## Screening crystals of space group Fm-3m by Debye temperature

Among 15 crystals of space group Fm-3m, one with a Debye temperature of 517.1 K is sought. The tolerance is 10.0 K. Candidates are calculated one after the other with MACE-MPA-0 in MACE 0.3.16. The mean atomic mass needs no calculation here. The known values are listed below.

```
candidate  mean atomic mass (u)
Ba2ZrTiO6                  51.0
MnCo6Pt                    75.5
Ba2TiPbO6                  62.6
Cs2TaNbO6                  63.6
KLaZr2O6                   45.6
Rb2PtH6                    41.3
Ba2SnPbO6                  69.7
Ba2BiAsO6                  65.5
TiSiPb2O6                  58.6
BaCaNb2O6                  45.9
KHf2TiO6                   54.0
Ba2FeBiO6                  63.5
Ba2ScNbO6                  50.9
Sr2FeBiO6                  53.6
Rb2SnBr6                   85.5
```

The candidates are crystals of space group Fm-3m. For such crystals of space group Fm-3m, earlier results link a higher mean atomic mass with a lower Debye temperature in most cases. The choice relies on this link.

KLaZr2O6 is calculated first. Its Debye temperature is 547.0 K.

The result is too high. Next comes Ba2ScNbO6, with a higher mean atomic mass of 50.9 u. Its value is 521.0 K.

The match is found. The search ends here, after two runs.